The task was to find a crystal with a minimum direct gap of 1.735 eV, within 0.100 eV, among 13 sheets that contain iodine. Calculations used PBEsol in VASP, one crystal after another. We started from earlier results. The table gives the mean nearest-neighbour distance for each candidate.

```
candidate    mean nearest-neighbour distance (Å)
NaScI4                                     2.902
CdGeI4                                     2.977
Cd2Sn2P2IBr                                2.725
SrIBr                                      3.117
ZrHfP2I2                                   2.662
PbI2                                       3.214
GeI2                                       2.977
PbIBr                                      3.090
SnI2                                       3.164
AgI                                        2.856
Bi2IBrCl4                                  2.768
MgI2                                       2.909
ZrIN                                       2.446
```

The choice followed earlier results for sheets that contain iodine. In these, the minimum direct gap was mostly larger where the mean nearest-neighbour distance was larger.

A first calculation on PbI2 gave a minimum direct gap of 2.816 eV. This was too high. We picked CdGeI4, with a smaller mean nearest-neighbour distance of 2.977 Å. The result was 2.389 eV. A linear estimate placed the target at a mean nearest-neighbour distance of about 2.614 Å. Among the remaining crystals, ZrHfP2I2 was closest at 2.662 Å. It came out at 1.953 eV. The linear estimate gave a mean nearest-neighbour distance of about 2.504 Å. ZrIN, at 2.446 Å, was the nearest candidate left. Its result was 1.778 eV. This was the one. It met the target of 1.735 eV, and the search ended after four runs.